This study identifies, by calculation, the shear strain between [0001] and [11-20] required for the mean nearest-neighbour distance of AlIn2N3 (P-3m1) to equal 2.1464 Å within 0.0020 Å. All runs use PET-OMAD-S+D3(BJ) as implemented in UPET. Runs are available exclusively at 0, +1.5, +3 and +4.5 %, and no intermediate settings were examined.

The first calculation, at +1.5 %, gives 2.1705 Å. The value is too high. Since one run alone does not show which way to proceed, a further run is made at +4.5 %, which yields 2.1469 Å. Agreement with 2.1464 Å is thus achieved within the tolerance, concluding the search after two runs.